**Which pressure gives the wanted lattice parameter b for SiGeO4 (Cmmm)**

This search looks for the pressure that gives SiGeO4 (Cmmm) a lattice parameter b of 6.169 Å. The tolerance is 0.003 Å. Each run uses PET-OMat-S in UPET. Only 0, 1.5, 3 and 6 GPa can be used. Other settings are not available for runs.

The opening run uses 0 GPa. It yields 6.205 Å.

So far the result is too high. Since pressure usually shortens the lattice parameters, the search moves to 3 GPa. That run gives 6.170 Å.

The result meets the target of 6.169 Å within the tolerance. The search stops after two runs.